### Fermi velocity of TiMoN2 (P-6m2) as a function of biaxial strain in the (0001) plane

For TiMoN2 (P-6m2), the Fermi velocity is to be brought to 1.95 ×10⁵ m/s, within 0.01 ×10⁵ m/s, by choice of biaxial strain in the (0001) plane. Each run is a calculation with PBEsol in GPAW. Runs can be carried out at -1, 0, +1 and +2 % and at no other setting.

The first run, at 0 %, gives 2.07 ×10⁵ m/s. The value is too high, and the direction is not yet known. A second run at +2 % gives 1.96 ×10⁵ m/s. The result lies within the tolerance, and the search stops here, after two runs.